The question is which pressure brings the lattice parameter c of HfV4C3 (P6_3/mmc) to 23.902 Å, within 0.010 Å. Calculations with r2SCAN in GPAW 26.7.0 answer it. The available settings are 0, 2.5, 5 and 7.5 GPa. No others can be run.

The search starts at 5 GPa. The result is 23.715 Å. The value so far is too low. It is known that pressure usually shortens the lattice parameters. This points to 2.5 GPa. The run there gave 23.805 Å. A straight line through the last two runs reaches the target near −0.2 GPa. The nearest available setting is 0 GPa. It gives 23.900 Å. The target is met at 0 GPa, with 23.900 Å. In total, three runs were needed.